Data on AlGa3P4 (Amm2): pressure and the resulting minimum direct gap

The question is which pressure gives AlGa3P4 (Amm2) a minimum direct gap of 1.857 eV, within 0.005 eV. It is answered by calculations with rSCAN, carried out in GPAW. Calculations are available only at the following settings: 0, 1.5, 3, 4.5 and 6 GPa.

The first setting tried is 0 GPa, and the value there is 1.957 eV. With the first value too high at an end of the available range, all remaining settings lie on one side of it. Next comes 1.5 GPa, at which the result is 1.931 eV. The last two runs, joined by a straight line, point to about 5.8 GPa. The nearest setting that can be used is 6 GPa, giving 1.855 eV. This value is acceptable, being within the tolerance, and the search concludes with three runs in all.